Worked solution: a target density of states near the Fermi level among crystals that contain tellurium

I search 9 crystals that contain tellurium for a density of states near the Fermi level of 1.080 states/eV per atom, allowing 0.030 states/eV per atom. One candidate at a time, I compute the density of states near the Fermi level with SCAN in GPAW. I took the crystal structures from earlier relaxations with r2SCAN+D3(BJ). For every candidate the mean atomic mass is known beforehand:

```json
[
  {"candidate": "NbAlTe2Se2", "structure": "P-6m2", "mean atomic mass (u)": 88.84},
  {"candidate": "ZrTe2", "structure": "CdI2 type", "mean atomic mass (u)": 115.47},
  {"candidate": "PtTeSe", "structure": "P3m1", "mean atomic mass (u)": 133.88},
  {"candidate": "NbGaTe2Se2", "structure": "P-6m2", "mean atomic mass (u)": 95.96},
  {"candidate": "GaTe", "structure": "zinc blende", "mean atomic mass (u)": 98.66},
  {"candidate": "NbInTe2Se2", "structure": "P-6m2", "mean atomic mass (u)": 103.48},
  {"candidate": "GaTe", "structure": "NiAs type", "mean atomic mass (u)": 98.66},
  {"candidate": "ScNbTe2Se2", "structure": "P-6m2", "mean atomic mass (u)": 91.83},
  {"candidate": "HfWTe2Se2", "structure": "P-6m2", "mean atomic mass (u)": 129.25}
]
```

In earlier results for crystals that contain tellurium, the density of states near the Fermi level is mostly lower when the mean atomic mass is higher. This tells me which candidate to try.

I begin with GaTe (NiAs type) and get a density of states near the Fermi level of 0.249 states/eV per atom.

To bring the value up I need a lower mean atomic mass, so I calculate NbAlTe2Se2 (88.84 u) and find 1.071 states/eV per atom.

This crystal meets the requirement, and the search ends.